### Mean nearest-neighbour distance of HfTaSe4 (P-3m1) as a function of biaxial strain in the (0001) plane

We look for the biaxial strain in the (0001) plane at which HfTaSe4 (P-3m1) has a mean nearest-neighbour distance of 2.6425 Å. A deviation of up to 0.0005 Å is accepted. Each run is a rev-vdW-DF2 calculation with VASP 6.6.1. The list of possible settings is fixed: 0, +0.5, +1 and +1.5 %. Runs at other settings are not possible.

We start at 0 %. The result is 2.6390 Å.

The last result is too low. The relevant physics is that stretching a crystal usually moves its atoms apart. +0.5 % lies on the side this suggests. Its result is 2.6423 Å. That is within the tolerance of the target. The search ends here.